I look among 15 magnesium vacancies for one with a defect formation energy of 6.781 eV, to within 0.300 eV. Each candidate is calculated in turn with MACE-MPA-0 in MACE 0.3.16. I collect the outward shift of the neighbours of each candidate from earlier calculations in the table below.

| candidate | crystal structure | defect | mean outward shift of neighbours (Å) |
|---|---|---|---|
| Mg2PtSi | P6_3/mmc | Mg vacancy, cell of 31 atoms | -0.18 |
| Mg4TeSe3 | Cm | Mg vacancy (site 1 of 4), cell of 31 atoms | -0.13 |
| CaMgSi | Pnma | Mg vacancy, cell of 23 atoms | 0.09 |
| Mg2Cd3O5 | C2/m | Mg vacancy, cell of 29 atoms | 0.25 |
| KMgBi | P4/nmm | Mg vacancy, cell of 23 atoms | 0.01 |
| MgHgS2 | R3m | Mg vacancy, cell of 27 atoms | -0.03 |
| Mg14SiBi | Amm2 | Mg vacancy (site 1 of 7), cell of 31 atoms | -0.03 |
| MgTe | Cmc2_1 | Mg vacancy, +1.5% biaxial strain in the (10-10) plane, cell of 31 atoms | -0.09 |
| MgSc2O4 | spinel | Mg vacancy, cell of 27 atoms | 0.15 |
| Mg4Si3SnN8 | P-4 | Mg vacancy (site 3 of 3), cell of 31 atoms | 0.02 |
| LiMg | Amm2 | Mg vacancy, −1.5% biaxial strain in the (10-10) plane, cell of 31 atoms | -0.03 |
| Mg6Te2SeS3 | Pmm2 | Mg vacancy (site 5 of 6), cell of 23 atoms | 0.20 |
| MgSiN2 | I-42d | Mg vacancy, cell of 31 atoms | 0.05 |
| Mg2Sn | P-62m | Mg vacancy (next to 6 Mg and 6 Sn), cell of 35 atoms | -0.03 |
| MgO | P4_2/mnm | Mg vacancy, cell of 31 atoms | 0.21 |

Earlier results for magnesium vacancies show that those with a larger outward shift of the neighbours mostly have a higher defect formation energy. I use this to choose the next candidate. The first crystal I calculate is the Mg vacancy in LiMg, with a defect formation energy of 0.767 eV. Too low. I switch to a larger outward shift of the neighbours, choosing the Mg vacancy in MgO at 0.21 Å: 7.419 eV. Taking the last two results as a straight line, the target lies at an outward shift of the neighbours near 0.19 Å, so I calculate the Mg vacancy in Mg6Te2SeS3 (0.20 Å) next: 4.464 eV. No match found. I made three runs in total. The data so far and the search rule suggest the crystal should have an outward shift of the neighbours from 0.20 Å to 0.21 Å, but every candidate left untried falls outside that range. The closest was the Mg vacancy in MgO (7.419 eV).